**Matching a set volume per atom within crystals of space group P4/mmm that contain selenium**

Among 9 crystals of space group P4/mmm that contain selenium, one with a volume per atom within 0.4 Å³ of 25.7 Å³ is sought. Calculations with PBE in CP2K are run for one candidate at a time. Already available for all candidates is the mean atomic mass, given in this table.

\begin{tabular}{lr}
\hline
candidate & mean atomic mass (u) \\
\hline
Ag3SeS2 & 77.8 \\
BaZrSeO2 & 67.9 \\
MgCdTeSe & 85.8 \\
HfSnSe4 & 102.2 \\
SrZrSeO2 & 58.0 \\
CaZrSeO2 & 48.5 \\
LuPb2AsSe6 & 113.8 \\
VPbSeO2 & 73.8 \\
TlBiTeSe & 155.0 \\
\hline
\end{tabular}

For crystals of space group P4/mmm that contain selenium, earlier results suggest that the volume per atom is mostly larger where the mean atomic mass is higher. Candidates are chosen with this in mind.

Starting with VPbSeO2, the calculation gives 16.3 Å³. That is too low, so a crystal with a higher mean atomic mass comes next: LuPb2AsSe6, with 113.8 u. It gives 29.6 Å³. A straight line through the last two results puts the target at a mean atomic mass of about 102.1 u. Of the remaining candidates, HfSnSe4 comes nearest (102.2 u), and it gives 25.4 Å³. With this result, the search has found its crystal.